Here the target is a volume per atom of 27.5 Å³ for Sb2Se3 (Pnma), within 0.1 Å³, and the quantity we vary is the biaxial strain in the (100) plane. Calculations are done with r2SCAN+D3(BJ) in VASP 6.6.1. Keep in mind that calculations are available only at 0, +1, +2 and +3 %, so the answer has to be one of these settings.

A first run at +2 % gives 28.2 Å³.
So far the result is too high. Recall that stretching a crystal usually gives it more volume. Following that, we try 0 % next and obtain 27.6 Å³.
That is close enough to the target of 27.5 Å³, and the search ends after two runs.